# Candidate search by maximum zone-centre phonon frequency without LO shift across crystals that contain copper

This memo reports a search among 11 crystals that contain copper for one with a maximum zone-centre phonon frequency without LO shift of 725.4 cm⁻¹, to within 10.0 cm⁻¹. Candidates are calculated one after another with MACE-MPA-0 using MACE.

Already available for all candidates is the mean atomic mass, shown below.

| candidate | structure | mean atomic mass (u) |
|---|---|---|
| Cu3Ag3Sn2 | Pm | 94.0 |
| ZrCu2 | Cmcm | 72.8 |
| Hf4CuAg | C2/m | 147.6 |
| TaAlCuAg | F-43m | 94.8 |
| Ta4Co7Cu | C2/m | 100.0 |
| Ti2CuRu | P4/mmm | 65.1 |
| ZnCuSi2O6 | R3 | 28.1 |
| Co3Cu2 | Immm | 60.8 |
| Al4NiCu | P4/mmm | 38.4 |
| CaCuTeO | Cmcm | 61.8 |
| Cu2ICl | R-3m | 72.4 |

Among crystals that contain copper, a higher mean atomic mass has mostly gone with a lower maximum zone-centre phonon frequency without LO shift in earlier results, and the search uses this as a guide.

1. A first calculation for Cu2ICl returns 152.9 cm⁻¹.
2. Too low. Moving to a lower mean atomic mass, the next candidate is ZnCuSi2O6 (28.1 u), which gives 721.2 cm⁻¹.

This is the crystal the search was looking for, so it ends here.